To find the share of Zn replaced by Cu at which Mg2Zn3CdO6 (Cm) has a maximum zone-centre vibration frequency of 509.9 cm⁻¹, within 2.0 cm⁻¹, a series of MACE-MPA-0 calculations was run in MACE. Only the settings 0, 33.3, 66.7 and 100 % were available for the runs.

The first run, at 33.3 %, gives 530.2 cm⁻¹. The value is above the target. Since one run alone does not indicate the direction, a second calculation follows at 66.7 %, yielding 517.1 cm⁻¹.

From the last two runs, a linear estimate puts the target at about 85 %. The closest setting available is 100 %, and there the result is 509.1 cm⁻¹. That value is close enough to the target of 509.9 cm⁻¹, and no further runs are needed.